Using r2SCAN in the unnamed code, I calculate the maximum zone-centre phonon frequency without LO shift of one candidate at a time until one of 12 crystals that contain tin reaches 600 cm⁻¹, within 30 cm⁻¹.

I start from the mean nearest-neighbour distance of each candidate, known from earlier calculations:

| candidate | mean nearest-neighbour distance (Å) |
|---|---|
| BeAg2SnS4 (I-4) | 2.267 |
| CaSn3 (Cu3Au type) | 3.350 |
| Ba2SnO4 (I4/mmm) | 2.235 |
| SiGeSn2O8 (I-4m2) | 1.751 |
| BaSnO3 (cubic perovskite) | 2.237 |
| HfSi2SnO8 (I-4m2) | 1.705 |
| GeSnO4 (P2_1/c) | 1.911 |
| Si2GeSnO8 (C2) | 1.658 |
| Sn2Pb3S5 (R-3m) | 2.946 |
| Mg2SiSnO6 (R3) | 1.877 |
| HfTiNi2Sn2 (Pmn2_1) | 2.556 |
| Si2SnCO8 (Cmmm) | 1.686 |

For crystals that contain tin, earlier results suggest that the maximum zone-centre phonon frequency without LO shift is mostly lower where the mean nearest-neighbour distance is larger. I let this guide the search. For GeSnO4, the first crystal I calculate, the result is 803 cm⁻¹. To bring the value down, I go to a crystal with a larger mean nearest-neighbour distance: BeAg2SnS4 (2.267 Å). It gives 504 cm⁻¹. A straight line through the last two results puts the target at a mean nearest-neighbour distance of about 2.153 Å. Of the crystals left, Ba2SnO4 comes nearest, with 2.235 Å, and it gives 605 cm⁻¹. With this crystal I have found the one with 600 cm⁻¹, after three runs in all.